This search determines the biaxial strain in the (001) plane that gives IrRe3 (I4/mmm) a mean nearest-neighbour distance of 2.7275 Å within 0.0030 Å. Each run is a PBE calculation in SIESTA. Only the following settings can be computed: -2, -1, 0, +1 and +2 %.

The search begins at 0 %, which gives 2.7534 Å. So far the result is too high. It is known that stretching a crystal usually moves its atoms apart. This points to -1 % as the next setting, and it gives 2.7259 Å.

With 2.7259 Å at -1 %, the target is reached. In total, two runs were needed. The exact target of 2.7275 Å lies at about -0.94 % when interpolated between the runs.